## Searching crystals of space group C2/m for a chosen bulk modulus

We have 11 crystals of space group C2/m and want one with a bulk modulus of 251.8 GPa, give or take 8.0 GPa. Each candidate gets its own PET-MAD-S 1.6 calculation in UPET 0.3.1. Earlier work has calculated the volume per atom for all candidates. The table lists them.

```
candidate   volume per atom (Å³)
WMoSi2Ge2                   14.1
Pb5SeS4                     27.3
WMoB8                        8.4
YSc4N5                      12.0
Ti2WSi6                     13.7
Sn6Te2Se3S                  28.7
Pb3SeS2                     27.7
In5Ag2                      22.5
ZrTa4C5                     11.5
InCuTe2                     24.8
Pb8Te7Se                    34.4
```

The search draws on a trend in earlier results for crystals of space group C2/m. Those with a larger volume per atom mostly show a lower bulk modulus.

We begin with Pb5SeS4, which gives 54.5 GPa. To raise the value, we try WMoB8, with a volume per atom of 8.4 Å³, which is smaller. It returns 292.0 GPa. A straight line through the last two results puts the target at a volume per atom of about 11.6 Å³. Of the remaining candidates, ZrTa4C5 comes nearest with 11.5 Å³, and it gives 248.6 GPa. This crystal fits the target, and the search finishes after three runs.